Finding the pressure that gives As (Cmce) a chosen density

Using PBE+D3(BJ) in GPAW, we search for the pressure that gives As (Cmce) a density of 5.976 g/cm³, within 0.030 g/cm³. At settings other than 0, 0.5, 1 and 2 GPa, no runs could be done.

Starting at 0 GPa gives a value of 5.748 g/cm³. Up to this point the value was too low. It is known that pressure raises the density, so the search moved to 0.5 GPa and obtained 5.830 g/cm³. A linear estimate from the last two runs puts the target at about 1.39 GPa, so the next run is at 1 GPa, the nearest setting available. It gives 5.904 g/cm³. Going in the same direction, the next run is at 2 GPa, since the last step was not large enough. The result is 6.036 g/cm³. The search ended without a match. Between the adjacent settings 1 GPa and 2 GPa the result passes 5.976 g/cm³, but neither setting is within the tolerance. The best is 2 GPa, with 6.036 g/cm³, and a straight line between the two points reaches the target at about 1.55 GPa.